# Screening of hydrogen-doped crystals for a target substitution energy

Which of 12 hydrogen-doped crystals has a substitution energy of 7.27 eV, within 0.20 eV, is examined here with r2SCAN in VASP, the substitution energy being calculated for one candidate at a time. Values of the distance to the site's neighbours are available from earlier calculations for all candidates and are collected in the table below.

```
candidate,crystal structure,defect,mean distance to neighbours (Å)
MgZn2O3,P3m1,"H-doped, cell of 24 atoms",2.0897
Mg2ZnO3,I4/mmm,"H-doped, cell of 30 atoms",2.1501
Si3Bi2O9,P6_3/m,"H-doped, cell of 28 atoms",1.7022
LiF,rock salt,"H-doped, cell of 54 atoms",2.0010
CaCrF4,I4/mcm,"H-doped, cell of 24 atoms",1.7581
Zr3O,R-3c,"H-doped, cell of 32 atoms",2.3051
Ta2CN,Pmma,"H-doped, cell of 32 atoms",2.3229
Li2O,antifluorite,"H-doped, cell of 48 atoms",2.0992
GeSn3O8,Immm,"H-doped, cell of 24 atoms",2.1607
ZrN,rock salt,"H-doped, cell of 32 atoms",2.2815
TaNb2N3,Cmcm,"H-doped, cell of 24 atoms",2.2047
SrSiO3,P-1,"H-doped, cell of 30 atoms",1.5046
```

In earlier results for hydrogen-doped crystals, crystals with a larger distance to the site's neighbours were mostly found to have a lower substitution energy, and this was taken into account in choosing the next candidate.

For H-doped ZrN, the first crystal calculated, the substitution energy comes out as 2.96 eV. The value is too low, and H-doped SrSiO3, having a smaller distance to the site's neighbours of 1.5046 Å, is therefore examined. It gives 7.32 eV. This crystal meets the target within the tolerance and is thus the one being looked for.